At what number of layers does the band gap of BN (P-6m2) reach 4.18 eV, to within 0.02 eV? We answer this with calculations using LDA in FLEUR. The crystal structures had been relaxed beforehand with rev-vdW-DF2. We are restricted to the settings 1, 2, 3 and 4 layers, since runs are possible at these and at no others.

We begin at 3 layers and obtain 4.24 eV. This is too high, and a single run cannot tell us which way to go, so a second run is made at 4 layers. It gives 4.17 eV. This is within the tolerance, so the search stops here.